We search 12 crystals of space group Cmmm for a maximum zone-centre phonon frequency without LO shift of 783.6 cm⁻¹, allowing 20.0 cm⁻¹. The maximum zone-centre phonon frequency without LO shift of each candidate is computed separately with PBEsol in Quantum ESPRESSO 7.5. Below is the volume per atom of each candidate, as obtained in earlier calculations.

| candidate | volume per atom (Å³) |
|---|---|
| Mg3CdF8 | 12.03 |
| ScTaO4 | 11.79 |
| ScAsO4 | 10.68 |
| Mg5ZnO6 | 9.42 |
| Al4Ni3Cu | 11.97 |
| HfSnO4 | 12.36 |
| HfSiO4 | 10.16 |
| ZrTiO4 | 11.52 |
| Al3Pd5 | 14.15 |
| Al3Pt5 | 14.38 |
| NbAl6W | 15.19 |
| MnZnCl2F2 | 15.88 |

The choice is guided by earlier results for crystals of space group Cmmm: where the volume per atom is larger, the maximum zone-centre phonon frequency without LO shift is mostly lower.

The first result, for Al3Pd5, is 362.9 cm⁻¹. The value is short of the target, so we pick HfSiO4, whose volume per atom is smaller at 10.16 Å³. The calculation gives 849.7 cm⁻¹. The straight line through the last two results reaches the target at a volume per atom of about 10.70 Å³. Next is ScAsO4, whose volume per atom of 10.68 Å³ is nearest, and the result is 782.9 cm⁻¹. That meets the target of 783.6 cm⁻¹ within the tolerance. The search ends here, after three runs.